This search looks for the biaxial strain in the (0001) plane at which the volume per atom of ThGa2 (P6/mmm) equals 21.27 Å³, to within 0.03 Å³. All runs are done with LDA in VASP. The available settings are -1.5, -0.75, 0, +0.75 and +1.5 %, and no others can be run.

At 0 %, the first value is 21.11 Å³.

The current result is too low, and stretching a crystal usually gives it more volume. The search therefore continues with +0.75 %, which gives 21.26 Å³.

That lies within the tolerance around the target of 21.27 Å³. The search stops here.